Which of the crystals that contain palladium has the mean nearest-neighbour distance we want

Here's the question. We have 12 crystals that contain palladium. Which one has a mean nearest-neighbour distance of 2.3607 Å, within 0.0300 Å? We calculate the mean nearest-neighbour distance with PBEsol in VASP 6.6.1, one candidate at a time.

Here's the mean atomic mass of each candidate. That part is known already.

```json
[
  {"candidate": "Au3Pd3Ir4", "structure": "Pmmn", "mean atomic mass (u)": 167.91},
  {"candidate": "AuPdSiSb", "structure": "P3m1", "mean atomic mass (u)": 113.31},
  {"candidate": "MnPd2As", "structure": "Heusler", "mean atomic mass (u)": 85.67},
  {"candidate": "Li3PdRu3O8", "structure": "R-3m", "mean atomic mass (u)": 37.23},
  {"candidate": "Fe7PdPt8", "structure": "Cmmm", "mean atomic mass (u)": 128.62},
  {"candidate": "CoPdGe", "structure": "P4/nmm", "mean atomic mass (u)": 79.33},
  {"candidate": "LiAg3Pd2H4", "structure": "Amm2", "mean atomic mass (u)": 54.74},
  {"candidate": "PdPtGe", "structure": "Pm", "mean atomic mass (u)": 124.71},
  {"candidate": "Hg2PdPt3Te6", "structure": "P-3m1", "mean atomic mass (u)": 154.87},
  {"candidate": "Co2Pd", "structure": "I4/mcm", "mean atomic mass (u)": 74.76},
  {"candidate": "VNi2Pd3SiGe2", "structure": "Pm", "mean atomic mass (u)": 73.44},
  {"candidate": "PdBi", "structure": "NiAs type", "mean atomic mass (u)": 157.70}
]
```

Earlier results for crystals that contain palladium show a pattern. Those with a higher mean atomic mass mostly have a larger mean nearest-neighbour distance. We use that to pick the next candidate.

1. The first run is Au3Pd3Ir4, and it gives 2.6933 Å.
2. The value is too high, so we move to a lower mean atomic mass. We take AuPdSiSb (113.31 u) and get 2.6123 Å.
3. Too high. So next we want a lower mean atomic mass. That's Co2Pd, at 74.76 u. It gives 2.2561 Å.
4. Linear estimate: a mean atomic mass of about 86.08 u. Closest remaining: MnPd2As, at 85.67 u. Value: 2.6784 Å.
5. The straight line through the last two results hits the target near 77.46 u in mean atomic mass. Of the crystals left, CoPdGe is nearest, with 79.33 u. It comes out at 2.3736 Å.

That is close enough to 2.3607 Å. We are done after five runs.